### Searching crystals that contain sulfur for a crystal of given band gap

Goal: find, among 9 crystals that contain sulfur, one with a band gap of 3.9 eV (±0.1 eV). Each candidate is calculated in turn with HSE06+D4 in the unnamed code. The structures were relaxed with PBEsol beforehand.

The table gives the mean atomic mass, known beforehand for all candidates.

\begin{tabular}{lrr}
\hline
candidate & structure & mean atomic mass (u) \\
\hline
Ag2S & Pn-3m & 82.6 \\
ZnS & R3m & 48.7 \\
ZnGa2S4 & I-42m & 47.6 \\
Li2S & Pn-3m & 15.3 \\
In2S & Pn-3m & 87.2 \\
Cu3PSe2S2 & C2 & 55.5 \\
Cu2S & Pn-3m & 53.1 \\
In2CS & P3m1 & 68.4 \\
LiCuS & P4\_2/mmc & 34.2 \\
\hline
\end{tabular}

Going by past results for crystals that contain sulfur, those with a higher mean atomic mass mostly show a smaller band gap, and the candidate is chosen accordingly.

1. I started with ZnS. Its band gap comes out as 3.5 eV.
2. As the value fell short of the target, ZnGa2S4, whose mean atomic mass is lower at 47.6 u, was calculated next and gave 3.2 eV.
3. ZnGa2S4 breaks the rule of thumb and moves away from the target. The mean atomic mass isn't everything. As the value fell short of the target, LiCuS, whose mean atomic mass is lower at 34.2 u, was calculated next and gave 1.8 eV.
4. The result of LiCuS moved away from the target, so the mean atomic mass is only part of the picture. As the value fell short of the target, Li2S, whose mean atomic mass is lower at 15.3 u, was calculated next and gave 3.9 eV.

3.9 eV for Li2S is close enough to 3.9 eV. That took four runs.